A sequence of runs with PBEsol in VASP 6.6.1 is carried out to identify the share of Ta replaced by Nb at which the mean nearest-neighbour distance of Ta2Se8I (I422) equals 2.526 Å within 0.001 Å. The settings considered here are restricted to 0, 25, 50, 75 and 100 %.

An initial run is made at 25 % and results in 2.523 Å. The value is too low. To determine which way the setting should be changed, a further run is performed at 50 %, which gives 2.522 Å. As the last step led away from the target, the setting is moved the other way, to 0 %, resulting in 2.527 Å. The result is therefore sufficiently close to the target of 2.526 Å, and no further runs were needed. Exactly 2.526 Å is estimated, by interpolation between the runs, to lie at about 6.3 %.